Selection among crystals of space group Pmn2_1 that contain arsenic by maximum zone-centre phonon frequency without LO shift

Which of 10 crystals of space group Pmn2_1 that contain arsenic has a maximum zone-centre phonon frequency without LO shift of 195.5 cm⁻¹ within 7.0 cm⁻¹? Candidates are calculated one at a time with PET-OMat-S in UPET 0.3.1.

Mean nearest-neighbour distance for each candidate, from earlier calculations:

```
candidate   mean nearest-neighbour distance (Å)
ZrHfAs4                                   2.733
AlSbAsP                                   2.518
GaIn2Sb2As                                2.657
Al2SbAs                                   2.532
Ag2As2PBr                                 2.485
Cr2AsP                                    2.343
GaCoCuAs                                  2.361
CuAgAs2S2                                 2.325
In2SbAs                                   2.726
Ga2SbAs                                   2.537
```

Guide for crystals of space group Pmn2_1 that contain arsenic: a larger mean nearest-neighbour distance mostly means a lower maximum zone-centre phonon frequency without LO shift, according to earlier results. Starting with GaCoCuAs, the calculated maximum zone-centre phonon frequency without LO shift is 269.9 cm⁻¹. The last value is too high. Moving to a larger mean nearest-neighbour distance, the next candidate is AlSbAsP, with 2.518 Å. It gives 436.8 cm⁻¹. The result for AlSbAsP moved away from the target, contrary to the rule of thumb. The mean nearest-neighbour distance is therefore not the only factor. The search continues. Since the value exceeds the target, In2SbAs is chosen next for its larger mean nearest-neighbour distance of 2.726 Å. Result: 198.0 cm⁻¹. The target of 195.5 cm⁻¹ is met by this crystal, and the search stops here.